The aim is to find the volume per atom that gives La (fcc) a pressure of 2.3 GPa, within 0.2 GPa. This is worked out with a series of calculations using BLYP in the unnamed plane-wave code. The possible settings are 36.831, 38.433, 40.034, 41.635, 43.237 and 44.837 Å³. Runs at other values are not an option.

A first calculation at 40.034 Å³ yields 0.0 GPa. With the current value too low, we can use a simple physical fact. A smaller volume means a higher pressure. Following this, the search moves to 36.831 Å³ and obtains 2.2 GPa. This is close enough to the target of 2.3 GPa, and the search stops.